The aim is to identify which of 9 crystals that contain aluminium has a formation energy of -1.142 eV/atom within 0.100 eV/atom. Candidates are calculated one after another with PBE in CP2K. Values of mean nearest-neighbour distance from earlier calculations are given for each candidate in the following table.

```
candidate    structure  mean nearest-neighbour distance (Å)
ScAlInN3          Imm2                                 2.14
ZrAl2PbO6       P4/mmm                                 2.01
Li2AlInS4          I-4                                 2.35
AlGaIn2As3N        R3m                                 2.40
ZnAl4CdO8        F-43m                                 1.96
AlGaIn2S6           R3                                 2.44
Sc2AlInN4       I4/mmm                                 2.16
YSc4Al3N8           Pm                                 2.15
Al2In2Sb2PN       P3m1                                 2.35
```

The choice of candidates is guided by earlier results for crystals that contain aluminium, in which a larger mean nearest-neighbour distance mostly goes with a higher formation energy.

1. The calculation of ZrAl2PbO6 is carried out first and gives -2.494 eV/atom.
2. This result is below the target, so a crystal with a larger mean nearest-neighbour distance is taken next: Li2AlInS4, whose mean nearest-neighbour distance is 2.35 Å. It gives -1.143 eV/atom.

This is within the tolerance around the target of -1.142 eV/atom, so this crystal is the one sought. The search is ended after two runs.